The target is a Debye temperature of 249 K, within 4 K, among 12 crystals that contain selenium. Each candidate is calculated in turn with PBEsol, using VASP.

From earlier calculations, the mean nearest-neighbour distance of every candidate is already known:

| candidate | structure | mean nearest-neighbour distance (Å) |
|---|---|---|
| Cd5TeSe2S2 | Imm2 | 2.587 |
| MgCdSeS | P3m1 | 2.522 |
| Li2AlGaSe4 | I-4 | 2.432 |
| WSe3 | ReO3 type | 2.444 |
| AlInSe2 | Pmn2_1 | 2.504 |
| MgBeSe2 | P3m1 | 2.312 |
| Al2Ag2SeS3 | C2 | 2.339 |
| Hg5Se4S | R3m | 2.626 |
| In4CdP4Se | R3m | 2.542 |
| Cd2HgTe2Se | I-4m2 | 2.737 |
| Zn4Te2SeS | P-42m | 2.443 |
| Zn3Te2Se | I-4m2 | 2.548 |

For crystals that contain selenium, earlier results show that the Debye temperature is mostly lower where the mean nearest-neighbour distance is larger. This rule guides which candidate comes next.

1. Zn4Te2SeS comes first. Its Debye temperature is 258 K.
2. Too high a value calls for a larger mean nearest-neighbour distance. The candidate WSe3, with 2.444 Å, is calculated next and gives 249 K.

This is the crystal the search was looking for, found after two runs.